This search looked among 14 crystals that contain sulfur for one with a volume per atom of 18.258 Å³, within 0.500 Å³. Candidates were calculated one after another using r2SCAN+rVV10 in the unnamed plane-wave code.

The table below gives the known mean atomic mass of each candidate.

| candidate | mean atomic mass (u) |
|---|---|
| Hg2Pb2SeS3 (R3m) | 123.8 |
| Zn4Se3S (Pm-3m) | 66.3 |
| ZrSnS4 (P-3m1) | 56.4 |
| ZnSnS2 (P-6m2) | 62.1 |
| MoS2 (P6_3/mmc) | 53.4 |
| Li12Ga4SO11 (Amm2) | 20.4 |
| Pb6Te3SeS2 (Pmmm) | 147.4 |
| PtMoSeS3 (Pm) | 77.7 |
| Re2WTe2Se2S2 (P3m1) | 114.8 |
| V2TeSe2S (P3m1) | 69.9 |
| Sn2PbSeS2 (Cmcm) | 98.0 |
| ZnIn2S4 (P6_3mc) | 60.5 |
| NbWS4 (P-6m2) | 67.5 |
| ScNb2InSe4S4 (Cm) | 65.8 |

For crystals that contain sulfur, earlier results indicated that the volume per atom is mostly larger where the mean atomic mass is higher. This was used to pick candidates. First, PtMoSeS3 was calculated, giving 20.577 Å³. This was too high, so a crystal with a lower mean atomic mass came next: ScNb2InSe4S4, with a mean atomic mass of 65.8 u. It gave 23.137 Å³. Contrary to the rule of thumb, ScNb2InSe4S4 took the value further from the target. The mean atomic mass alone did not decide the outcome, and the search went on. To bring the value down, a lower mean atomic mass was needed. Li12Ga4SO11, with a mean atomic mass of 20.4 u, came next and gave 10.607 Å³. The straight line through the two latest results met the target at a mean atomic mass of about 48.1 u, and MoS2, at 53.4 u, was the nearest candidate left. It gave 18.073 Å³. The search ended here, since this crystal was the one being looked for.